Calculations with PET-OMAD-S in UPET 0.3.1 were used to find the biaxial strain in the (001) plane at which ZnTe (zinc blende) has a volume per atom of 28.50 Å³, within 0.07 Å³. No runs can be made at settings other than -1.5, 0, +1.5 and +3 %.

A first run was made at 0 % and gave 28.01 Å³. Because the result so far was too low and stretching a crystal usually gives it more volume, +3 % was chosen next. It gave 28.69 Å³. A straight line through the last two runs reaches the target at about +2.2 %. The nearest available setting, +1.5 %, was run next and gave 28.35 Å³. Neither +1.5 % nor +3 % gives a result within the tolerance, although the target of 28.50 Å³ lies between their results and no available setting lies between them. The closest value, 28.35 Å³, was obtained with +1.5 %. The target would be reached at about +2.2 % on a straight line between the two.